Among 10 crystals of space group C2/m that contain oxygen, a crystal with a band gap within 0.200 eV of 3.042 eV is sought. Each candidate is calculated in turn with PBEsol0, using VASP 6.6.1. Structural relaxation was done separately, with PBE, before these calculations.

For all candidates, the mean atomic mass is known in advance:

\begin{tabular}{lr}
\hline
candidate & mean atomic mass (u) \\
\hline
AlIn2Cu3O6 & 45.27 \\
Lu2Si2O7 & 47.10 \\
LuGaAg2O4 & 65.55 \\
TiO2 & 26.62 \\
Sc2Si2O7 & 23.46 \\
Y2Si2O7 & 31.45 \\
In2Si2O7 & 36.16 \\
Bi4AsBrO4 & 105.47 \\
Y6TaNbO14 & 46.88 \\
MgSiO3 & 20.08 \\
\hline
\end{tabular}

Among crystals of space group C2/m that contain oxygen, a higher mean atomic mass has mostly gone with a smaller band gap in earlier results, and the search uses this as a guide. Starting with Y2Si2O7, the result is 7.143 eV. The value is too high, so we turn to LuGaAg2O4, whose mean atomic mass is higher at 65.55 u. Its result is 3.067 eV. The crystal matches the target value 3.042 eV within the tolerance, which ends the search.